## Finding the right pressure for a chosen density in WC (WC type)

The question is simple: for which pressure does the density of WC (WC type) come to 16.095 g/cm³, within a margin of 0.010 g/cm³? Calculations with PBEsol in GPAW 26.7.0 supply the answer. The calculations can only be run at a fixed set of settings, however: 0, 2.5, 5 and 7.5 GPa.

A first calculation at 0 GPa comes out at 15.811 g/cm³. So far the value is too low. Since pressure raises the density, the next setting to try is 2.5 GPa, which gives 15.907 g/cm³. If the last two results are joined by a straight line, the target lies at about 7.4 GPa. The nearest setting available, 7.5 GPa, gives 16.093 g/cm³. That lies within the tolerance, and no further runs are needed.